# Volume per atom of LuTa2InO8 (P2) tuned by biaxial strain in the (001) plane

The question was at which biaxial strain in the (001) plane the volume per atom of LuTa2InO8 (P2) came to 11.67 Å³, within 0.03 Å³. This was answered by LDA calculations in the unnamed plane-wave code. Only the settings -1.5, 0, +1.5 and +3 % were available for runs.

The series began at +1.5 %, with a result of 12.07 Å³. Since the value was too high and stretching a crystal usually gives it more volume, the setting was moved to -1.5 %. That run gave 11.66 Å³. The result lay within the tolerance, so the search stopped there.